For Al3GaSbAs3 (Cm), we ask which thickness of a film with (010) faces gives an ionisation energy of 5.571 eV, with a tolerance of 0.020 eV, and answer it with LDA runs in GPAW 26.7.0. Runs can be performed at 4.1, 6.1, 8.1 and 10.2 Å, but not at any intermediate setting.

The first calculation, at 8.1 Å, yields 5.313 eV. The value is below the target. A second run at 4.1 Å is needed to find the direction, and gives 5.577 eV. This lies within the tolerance, which completes the search.